The target is an in-plane Young's modulus of 40.34 N/m, within 5.00 N/m. The candidates are 12 single layers. Each run uses MACE-MPA-0+D3(BJ) in MACE on one candidate. Previous calculations provide the mean nearest-neighbour distance of all candidates. The table below lists them.

```
candidate  mean nearest-neighbour distance (Å)
ScSbTeSe2                                 2.81
InS                                       2.54
InTe                                      2.82
MnCl2                                     2.55
SbAsTeSe2                                 2.78
SnO2                                      2.12
GaS                                       2.35
ScSbTe3                                   2.93
B2PN                                      1.54
GaTe                                      2.56
WMoS4                                     2.41
BN                                        1.44
```

The choice of candidates is guided by earlier results. For single layers, those with a larger mean nearest-neighbour distance mostly have a lower in-plane Young's modulus.

A first calculation for InS yields an in-plane Young's modulus of 60.39 N/m.

This result is too high. A crystal with a larger mean nearest-neighbour distance is therefore next. This is SbAsTeSe2, with a mean nearest-neighbour distance of 2.78 Å. It gives 37.80 N/m.

This value is close enough to the target. No further crystal is checked.